Using VASP with PBE, we search for the biaxial strain in the (110) plane at which TiNiSi (half-Heusler) reaches a maximum zone-centre phonon frequency without LO shift of 347 cm⁻¹, within 3 cm⁻¹. Calculations are available only at the following settings: -3.6, -2.4, -1.2 and 0 %.

The search begins at 0 %, where the result is 329 cm⁻¹.

Since the first run already sat at one end of the range of settings and its value was too low, the remaining candidates all lie on one side of it. Of these, -1.2 % comes next, and it gives 346 cm⁻¹. This lies close enough to the target, and we stop here.